**Tuning the minimum direct gap of Al2Ga3BN6 (Cm) by pressure**

To establish the pressure at which the minimum direct gap of Al2Ga3BN6 (Cm) equaled 3.025 eV to within 0.009 eV, a series of PBEsol calculations was run in VASP 6.6.1. Only the settings 0, 2, 4 and 6 GPa were available for the calculations.

A first calculation was performed at 0 GPa and yielded 2.966 eV. With the first result too low at an end of the available range, all remaining candidates lay on a single side. 2 GPa was tried next and gave 3.029 eV.

This value fell within the tolerance, so the search was concluded after two runs. Interpolating between the runs gave about 1.87 GPa as the setting for exactly 3.025 eV.